## Search over biaxial strain in the (0001) plane for the density of MoN (P6_3/mmc)

For MoN (P6_3/mmc), the biaxial strain in the (0001) plane giving a density of 8.66 g/cm³, within 0.04 g/cm³, was sought. The runs used PBE in Quantum ESPRESSO. Runs were available for -3, -1.5, 0, +1.5 and +3 %, and only for these.

A first run was made at 0 %. It gave 9.06 g/cm³.
It is known that stretching a crystal usually lowers its density. With the value too high, +3 % was chosen next and gave 8.68 g/cm³.
The search ended here, since the result was within the tolerance.